My aim is a crystal among 9 films with (110) faces that contain tin with a work function of 4.291 eV, give or take 0.030 eV. I run LDA calculations in VASP for one candidate after another. Before choosing, I collected the mean nearest-neighbour distance of each candidate from earlier calculations, as shown in the following table.

\begin{tabular}{lrrr}
\hline
candidate & crystal structure & film & mean nearest-neighbour distance (Å) \\
\hline
Sn(110) & fcc & 8.4 Å & 3.1205 \\
CoNiSiSn(110) & P4mm & 4.5 Å & 2.3248 \\
Mn5Ga3Sn2(110) & – & 9 Å, Sn at the surface & 2.5423 \\
Si2Sn(110) & I4\_1/amd & 8.7 Å & 2.4772 \\
PtSn4(110) & Ccce & 8.3 Å & 2.6731 \\
ZnSnSb2(110) & I-42d & 8.8 Å & 2.6419 \\
Li2AgSn(110) & Heusler & 4.5 Å & 2.7610 \\
ZnSnP2(110) & I-42d & 5.9 Å & 2.3597 \\
Sn2Pb5Se7(110) & – & 15 Å, Sn at the surface & 2.9077 \\
\hline
\end{tabular}

I used a trend from earlier results for films with (110) faces that contain tin. Those with a larger mean nearest-neighbour distance mostly have a smaller work function.

First I calculated Sn2Pb5Se7(110), and the work function is 4.938 eV.

The value is above the target. I therefore chose Sn(110), with its larger mean nearest-neighbour distance of 3.1205 Å, and got 4.299 eV.

This crystal meets the target of 4.291 eV, and I stopped the search here.